This section searches 10 crystals that contain gallium for a crystal with a band gap of 0.666 eV, allowing a deviation of 0.040 eV. Calculations with r2SCAN+D3(BJ)-ATM in the unnamed plane-wave code are carried out for one candidate after another. For each candidate, the formation energy has already been calculated. These values are given in the table that follows.

| candidate | structure | formation energy (eV/atom) |
|---|---|---|
| Ga3Sb2As | P3m1 | -0.244 |
| GaInTe2 | P-6m2 | -0.423 |
| Zn3Ga3Sb2AsS3 | Cm | -0.562 |
| GaAuSe2 | I-42d | -0.370 |
| AlGa2InAs4 | Amm2 | -0.446 |
| Mg2VGaP4 | I-4 | -0.417 |
| Ga4C3 | R-3m | 0.408 |
| Ga2PN | P3m1 | -0.031 |
| Al2GaIn2Sb5 | R3m | -0.201 |
| Al2Ga2InN5 | Imm2 | -0.917 |

In earlier results for crystals that contain gallium, those with a higher formation energy mostly had a smaller band gap. The search relies on this trend when choosing candidates. Starting with AlGa2InAs4, the search obtains a band gap of 0.894 eV. Because the last result is too high, the search moves to a crystal with a higher formation energy, namely GaAuSe2 (-0.370 eV/atom). The result is 0.000 eV. Since the result is below the target, a crystal with a lower formation energy is chosen next. This is GaInTe2, whose formation energy is -0.423 eV/atom, and its result is 0.677 eV. This crystal meets the target of 0.666 eV within the tolerance, and the search ends after three runs.